# The volume per atom of crystals of space group Pm that contain oxygen: locating a target value

Among 9 crystals of space group Pm that contain oxygen, one is to be found whose volume per atom equals 11.33 Å³ within a tolerance of 0.20 Å³. The candidates are calculated one after another, with r2SCAN in VASP.

Below, each candidate is listed together with its known mean atomic mass.

```
candidate,mean atomic mass (u)
La3YO6,60.16
NbSi2GeO8,29.14
Mg2ZnCdTe2O2,64.20
ZrSi2SnO8,32.84
ZrTiSnPb3O9,68.23
HfSi2SnO8,40.11
TaNbAs2O10,41.69
TaVO5,44.56
TiSi2SnO8,29.23
```

The selection is guided by earlier results for crystals of space group Pm that contain oxygen, in which a higher mean atomic mass mostly accompanies a larger volume per atom. The first candidate chosen is TiSi2SnO8. Its volume per atom is calculated as 9.49 Å³. A value below the target calls for a crystal with a higher mean atomic mass. The choice falls on HfSi2SnO8 (40.11 u), which yields 9.97 Å³. As the result is too low, TaNbAs2O10 is taken next, its mean atomic mass of 41.69 u being higher. The calculation gives 11.36 Å³. This crystal is therefore the one sought, and the search is ended.